For Ge2N2O (Cmc2_1), which biaxial strain in the (100) plane brings the volume per atom to 13.96 Å³? We accept a result within 0.03 Å³. Calculations are done with PET-MAD-S 1.6, using UPET 0.3.1. Only -1, 0, +1 and +2 % can be used as settings.

The first run is at 0 %. It gives 13.75 Å³.

The current result is too low. We know that stretching a crystal usually gives it more volume. So we move to +1 %. The result there is 13.97 Å³. This meets the target of 13.96 Å³. The search took two runs.